Goal: a substitution energy of −2.836 eV, within 0.100 eV, among 10 point defects in crystals that contain gallium. One candidate per run, calculated with PBE in VASP 6.6.1. The table lists the change in volume per atom for each candidate, taken from earlier calculations.

```
candidate   crystal structure                                                                 defect  change in volume (%)
AlGaAsN                   R3m                                              S-doped, cell of 28 atoms                  −0.5
GaAlSb2                    Cm  Cd-doped, −1.5% biaxial strain in the (11-20) plane, cell of 32 atoms                   0.3
Al3GaSb4                  R3m                                             In-doped, cell of 32 atoms                   1.2
Ga3Sb2As                 P3m1                                             Cd-doped, cell of 24 atoms                   1.1
AlGaPN                   Pmm2                                             Sn-doped, cell of 32 atoms                   1.9
Sc2GaN3                 P-3m1                                             Zr-doped, cell of 24 atoms                   0.5
Ga2CdO4                spinel                                             Al-doped, cell of 28 atoms                  −1.2
Al2Ga3InN6                 Cm                                              O-doped, cell of 24 atoms                   1.3
Rb2KGaF6                Fm-3m                                             Cs-doped, cell of 40 atoms                   4.6
AlGaInSb3                P3m1     Zn-doped, +1% biaxial strain in the (0001) plane, cell of 24 atoms                  −0.7
```

Among point defects in crystals that contain gallium, earlier results show that a larger change in volume per atom mostly goes with a higher substitution energy. This guides the choice of candidates. Starting with Cs-doped Rb2KGaF6, the result is 0.978 eV. To lower the result, S-doped AlGaAsN is tried, with a smaller change in volume per atom of −0.5 %. It gives −1.580 eV. Too high. A candidate with a smaller change in volume per atom is next, Al-doped Ga2CdO4 (−1.2 %), which gives −2.783 eV. This crystal is the match, found after three runs.